**Finding the biaxial strain in the (001) plane that gives GaP (zinc blende) its target minimum direct gap**

The question for GaP (zinc blende) is at which biaxial strain in the (001) plane its minimum direct gap reaches 1.86 eV, within 0.02 eV. We answer it with PBEsol calculations in FLEUR MaX-R8.1. We can run the calculations at -2.4, -1.2, 0, +1.2 and +2.4 % and at no other settings.

First up is 0 %, giving 1.80 eV. This falls short of the target, but from one run the direction is unclear. A run at +2.4 % gives 1.42 eV. That was the wrong direction, so the following run is at -2.4 % instead. It gives 1.92 eV. We now have the target bracketed by -2.4 % and 0 %. Next is -1.2 %, between them, giving 1.86 eV. Good enough: it is inside the tolerance band around 1.86 eV, so no further runs are needed.